Using CP2K 2026.2 with PBE, we calculate the shear modulus of 12 crystals of space group Cm one at a time, until one reaches 38.3 GPa within 1.0 GPa.

From earlier calculations, the mean nearest-neighbour distance of every candidate is already known:

| candidate | mean nearest-neighbour distance (Å) |
|---|---|
| Ga3In2As2P3 | 2.449 |
| CuAgGeS3 | 2.315 |
| SiGe3Pb2 | 2.548 |
| CuAgGeTe3 | 2.647 |
| Cs2Sn4Br5Cl5 | 2.867 |
| Pb6Te2Se3S | 2.976 |
| Si2Ge3Sn3 | 2.568 |
| AlGaIn2Sb4 | 2.747 |
| Al3SbAsP | 2.459 |
| Al3In2SbAs4 | 2.540 |
| Pb2SeS | 2.913 |
| Pb6TeSe3S2 | 2.951 |

Among crystals of space group Cm, a larger mean nearest-neighbour distance has mostly gone with a lower shear modulus in earlier results, and the search uses this as a guide.

We start with Pb2SeS, which gives 16.2 GPa. With the result too low, we turn to Ga3In2As2P3, which has a smaller mean nearest-neighbour distance (2.449 Å). Result: 37.5 GPa. The search is therefore over: this crystal meets 38.3 GPa.